Screening of crystals of space group P3m1 for a target mean nearest-neighbour distance

Question: which of 16 crystals of space group P3m1 has a mean nearest-neighbour distance of 3.0026 Å, within 0.0200 Å? The mean nearest-neighbour distance is calculated with r2SCAN+D3(BJ) in VASP, one candidate at a time. For all candidates the mean atomic mass is available in advance, as listed below.

| candidate | mean atomic mass (u) |
|---|---|
| SnSbBr | 106.79 |
| GePb2C | 124.76 |
| Zr3TeSe5 | 88.46 |
| TiPBr | 52.91 |
| ZrSeS | 67.42 |
| Y2Bi2AsCl | 117.69 |
| Ga3SbP2 | 65.48 |
| Ga7InSe8 | 77.17 |
| Nb2W2Se7S | 94.86 |
| Bi5SbTe5Se4 | 141.37 |
| HfPt3Te4Se4 | 132.50 |
| W4Se7S | 110.02 |
| GaB2PN2 | 25.06 |
| Ga6SbAs5 | 76.23 |
| Ga8Se5S3 | 65.55 |
| Tl8TeSe4S3 | 135.92 |

In earlier results for crystals of space group P3m1, mean atomic mass and mean nearest-neighbour distance mostly rise together, with a higher mean atomic mass corresponding to a larger mean nearest-neighbour distance. Candidates are chosen accordingly.

ZrSeS is taken first. Result: 2.6043 Å. Too low. Moving to a higher mean atomic mass, W4Se7S (110.02 u) is calculated next and gives 2.5103 Å. With W4Se7S, the result moved away from the target instead of toward it. The mean atomic mass alone does not decide, and the search is continued. Since the result falls short of the target, the search turns to Tl8TeSe4S3, whose mean atomic mass is higher, at 135.92 u. Its result is 2.7035 Å. This is too low, so a crystal with a higher mean atomic mass is next: Bi5SbTe5Se4, with a mean atomic mass of 141.37 u. It gives 2.9909 Å. This meets the target within the tolerance, and the search among the crystals ends here.